The band gap was to come to 2.64 eV, within 0.09 eV, for one of 11 crystals that contain indium. The candidates were calculated singly with TASK in VASP. Before these calculations, the structures had been relaxed with r2SCAN. The table below lists the known mean atomic mass of each candidate.

```
candidate           mean atomic mass (u)
AlGa4In3Sb8 (Pm)                   101.5
In4AsP3 (R3m)                       78.4
AlIn2AsP2 (Cm)                      65.6
Al2InAsP2 (Cm)                      50.9
Sc2Al2InN5 (C2/m)                   32.9
AlIn5Sb3As3 (P3m1)                  99.3
AlIn3As2P2 (R3m)                    72.9
Y2Sc2InN5 (C2/m)                    45.3
GaIn2SbAs2 (I-4m2)                  95.2
AlIn2AsP2 (P3m1)                    65.6
GaIn5BiP5 (Pmm2)                    84.0
```

Among crystals that contain indium, earlier results had shown that the band gap was mostly smaller where the mean atomic mass was higher. The candidates were picked with this in mind.

1. Y2Sc2InN5 came first and gave a band gap of 1.66 eV.
2. Too low, so the search moved to a lower mean atomic mass, choosing Sc2Al2InN5 at 32.9 u. It gave 2.69 eV.

That result was within the tolerance, and the search among the crystals ended with this one.